### Matching a wanted Young's modulus across crystals that contain vanadium

Which of 12 crystals that contain vanadium has a Young's modulus of 237 GPa, within 10 GPa? We calculate the Young's modulus for one candidate at a time, with PBE in VASP. We already know the volume per atom of every candidate from earlier calculations. Here they are.

```
candidate         volume per atom (Å³)
TaVO4 (Cmmm)                    11.287
V4CN3 (Cmmm)                     8.827
TaVB4 (Immm)                     8.628
V2Pb2O7 (Fd-3m)                 12.605
VH2 (fluorite)                   6.221
ScV2BrN2 (P-6m2)                13.190
V6SnSb (Pm-3)                   15.140
TaVN2 (P-6m2)                    9.882
VCu3SeS3 (R3m)                  20.631
VAlB4 (Pmmm)                     8.085
VRuSi2 (P4/mmm)                 12.821
ZrVN2 (P4/mmm)                  10.789
```

Among crystals that contain vanadium, a larger volume per atom mostly goes with a lower Young's modulus, as earlier results show. This guides our next pick.

Candidate one is TaVB4. The calculation gives 533 GPa.

We need a lower value, so we move to a larger volume per atom. V6SnSb has 15.140 Å³ and gives 163 GPa.

We draw a straight line through the last two points. It predicts the target near a volume per atom of 13.838 Å³. The closest remaining candidate is ScV2BrN2 (13.190 Å³). Its result is 175 GPa.

The value falls short. We choose TaVO4, whose volume per atom of 11.287 Å³ is smaller. The calculation yields 243 GPa.

So this crystal is the one we want. The search ends.